### Adjusting biaxial strain in the (0001) plane to reach a given c-axis product of resistivity and mean free path in NbN (NiAs type)

At which biaxial strain in the (0001) plane does NbN (NiAs type) have a c-axis product of resistivity and mean free path of 17.718 ×10⁻¹⁶ Ω m², within 0.200 ×10⁻¹⁶ Ω m²? This is determined with r2SCAN calculations in the unnamed code. The available settings are limited to -1, 0, +1 and +2 %. No other values can be run.

Run 1 is at 0 %: 20.093 ×10⁻¹⁶ Ω m². The result exceeds the target. A second run at +2 %, to find the direction, gives 17.801 ×10⁻¹⁶ Ω m². This is close enough to 17.718 ×10⁻¹⁶ Ω m². The search is complete.